Goal: a maximum atomic spin moment of 6.65 μB, to within 0.20 μB. The candidates are 12 crystals that contain aluminium. PBE+U calculations in VASP 6.6.1 are run for one at a time. Each candidate has a known volume per atom. These values come from earlier calculations and are listed below.

| candidate | structure | volume per atom (Å³) |
|---|---|---|
| BaAl2Fe2O7 | C2/c | 15.15 |
| AlNiCuF6 | P321 | 11.51 |
| Gd3ZnAlS7 | P6_3 | 21.75 |
| GdHf2Al2 | P4_2/mnm | 21.60 |
| Eu2Al10Os3 | P4/mbm | 17.73 |
| Eu2AlHg6 | C2/m | 27.33 |
| AlInCo3O6 | Cm | 11.83 |
| CaAl3NiO7 | Cmme | 12.58 |
| Al2Fe2Bi2O9 | Pbam | 13.42 |
| Sr2VAlO5 | Ima2 | 13.58 |
| K2Cr2Al2O7 | P-3m1 | 20.10 |
| Gd3Al3SiB2 | P6_3/mmc | 18.58 |

A rule from earlier results applies to crystals that contain aluminium. Those with a larger volume per atom mostly have a larger maximum atomic spin moment. So the volume per atom guides the choice.

We start with AlInCo3O6. The result is 2.67 μB. Too low. We move to a larger volume per atom and pick K2Cr2Al2O7 (20.10 Å³). The result is 2.90 μB. This falls short. A larger volume per atom should help, so Eu2AlHg6 is tried. Its volume per atom is 27.33 Å³, its result 6.76 μB. Close enough. This is the crystal with a result near 6.65 μB, and no more candidates are needed.